### Adjusting the strain along [001] under uniaxial stress to set the volume per atom of ZnS (zinc blende)

Using VASP with PBEsol, we search for the strain along [001] under uniaxial stress at which the volume per atom of ZnS (zinc blende) comes to 19.208 Å³ within 0.009 Å³. The choice is restricted to the settings -2, -1, 0, +1 and +2 %, since runs are possible at these values only.

The search begins at +2 %, with a result of 19.331 Å³. So far the value is too high. Since stretching a crystal usually gives it more volume, the next run moves to the side that this points to, with 0 %, and gives 19.235 Å³. A linear estimate through the two most recent results points to about -0.6 %. At -1 %, the nearest setting available, we get 19.188 Å³. Between -1 % and 0 %, which sit next to each other among the available settings, the result crosses the target of 19.208 Å³. Neither one falls within the tolerance, though, so the search stops without a match. -1 % comes closest with 19.188 Å³, and a straight line between the two would hit the target near -0.6 %.